Finding the biaxial strain in the (100) plane at which AlIn2N3 (Cmc2_1) reaches a set mean nearest-neighbour distance

This search varies the biaxial strain in the (100) plane for AlIn2N3 (Cmc2_1). The target mean nearest-neighbour distance is 1.986 Å, within 0.001 Å. Each run is a calculation with revPBE+D3(BJ) in SIESTA. Runs are possible only at -2.4, -1.6, -0.8 and 0 %.

Start at -1.6 %. The run gives 1.974 Å. The value is too low. We know that stretching a crystal usually moves its atoms apart. So we move to -0.8 %. The result is 1.981 Å. From the last two runs, a straight line puts the target at about -0.23 %. At 0 %, the closest setting, the run gives 1.986 Å. This matches 1.986 Å within the tolerance. The search stops after three runs.